The aim was to find the biaxial strain in the (001) plane for which the density of Sr2Ti3PbO9 (P4/mmm) equals 6.184 g/cm³ to within 0.008 g/cm³. To this end, r2SCAN calculations were run with VASP. For this search, computations are limited to the settings -1, -0.5, 0, +0.5 and +1 %.

The starting point was 0 %, for which 6.147 g/cm³ was found. So far the result is too low. It is known that stretching a crystal usually lowers its density. Accordingly, −1 % is chosen as the next setting, and 6.228 g/cm³ is obtained. A linear estimate from the two most recent runs gives about −0.46 %. Since −0.5 % is the nearest available setting, it was used. The result was 6.187 g/cm³. The target of 6.184 g/cm³ is thus met within the tolerance, and the search is ended after three runs.